## Choice of pressure for a set change in volume per atom of TiO2 (I4_1/amd)

Which pressure gives TiO2 (I4_1/amd) a change in volume per atom of -5.821 %? The tolerance is 0.300 %. Runs with PBE in SIESTA settle this. Only the settings 3, 6, 9 and 12 GPa are available for runs.

At 6 GPa the result is -3.363 %. The result is too high. A second point is needed to find the direction. At 12 GPa the value is -6.469 %. The runs at 6 GPa and 12 GPa lie on either side of the target. A run at 9 GPa, in between, gives -4.934 %. No available setting meets the target of -5.821 %. The two neighbouring settings 9 GPa and 12 GPa bracket it. Both results fall outside the tolerance. The nearest is 12 GPa, which gives -6.469 %. Linear interpolation puts the target near 10.7 GPa.